Matching a desired maximum zone-centre phonon frequency without LO shift within crystals of two elements

To find which of 9 crystals of two elements has a maximum zone-centre phonon frequency without LO shift of 585.4 cm⁻¹ within 20.0 cm⁻¹, calculations with SCAN in GPAW were carried out candidate by candidate. The candidates are listed below together with their mean nearest-neighbour distance, as determined in earlier calculations.

| candidate | structure | mean nearest-neighbour distance (Å) |
|---|---|---|
| CdTe | rock salt | 3.02 |
| YAu | CsCl type | 3.08 |
| InAs | zinc blende | 2.63 |
| GaSb | zinc blende | 2.64 |
| CoSi2 | fluorite | 2.30 |
| GaNi | CsCl type | 2.48 |
| Si3Ge | R3m | 2.36 |
| NiHg | CsCl type | 2.69 |
| HfO2 | fluorite | 2.18 |

Earlier results for crystals of two elements show that those with a larger mean nearest-neighbour distance mostly have a lower maximum zone-centre phonon frequency without LO shift. This relation was used to guide the choice of candidates.

The calculation for GaSb, taken first, gave 227.4 cm⁻¹.

This result is too low, so a candidate with a smaller mean nearest-neighbour distance was taken next: HfO2, with a mean nearest-neighbour distance of 2.18 Å. It gave 586.8 cm⁻¹.

With this, the sought crystal was found after two runs in total.